### Matching a wanted longitudinal speed of sound within a set of crystals that contain tin

Among 12 crystals that contain tin, one with a longitudinal speed of sound of 5.91 km/s, within 0.10 km/s, is sought. Calculations with PBE in the unnamed plane-wave code are run one candidate at a time. The table below shows the mean nearest-neighbour distance for each candidate. The values come from earlier calculations.

| candidate | structure | mean nearest-neighbour distance (Å) |
|---|---|---|
| Y2InSn5 | I4/mmm | 3.3208 |
| SiSn3C4 | P-43m | 2.0342 |
| SrSn2PbO6 | Pmm2 | 2.1726 |
| Zr4Ni3PdSn4 | P-43m | 2.6789 |
| SrCaSn2O6 | P4/mmm | 2.2056 |
| CuAgSn | I4/mmm | 2.7428 |
| Sn4Se5S3 | Cm | 2.6681 |
| NaLiSn4As4 | P2/m | 2.7689 |
| CuSnPF | P4/mmm | 2.2624 |
| Ca2SnO4 | Pbam | 2.1795 |
| MgGeSn2O6 | R3 | 2.0927 |
| Zn2SnO4 | spinel | 2.0379 |

Earlier results for crystals that contain tin show a trend. Those with a larger mean nearest-neighbour distance mostly have a lower longitudinal speed of sound. We use this to guide the choice.

MgGeSn2O6 is the first candidate. It gives 5.62 km/s.

This is under the target. Next is SiSn3C4, with a smaller mean nearest-neighbour distance of 2.0342 Å. The result is 6.72 km/s.

Since the value is too high, we move to a larger mean nearest-neighbour distance. The candidate is Zn2SnO4 (2.0379 Å), which gives 5.85 km/s.

The value fits the target within the tolerance. The search ends after three runs.